Calculations with r2SCAN, performed in the unnamed code, are used to locate the share of Cu replaced by Nb at which Al2Cu (I4/mcm) has a distance to the site's neighbours of 2.646 Å, within 0.007 Å. Calculations are available only at the following settings: 0, 6.25, 12.5 and 25 %.

An initial run is made at 25 %, and it gives 2.691 Å. Since the first run already used an extreme setting and its result came out too high, there was no choice about the direction of the next step. That step was 6.25 %, with a result of 2.642 Å. The value is acceptably close to 2.646 Å, and no further runs are required. An interpolation between the calculated points places the exact value of 2.646 Å near 7.78 %.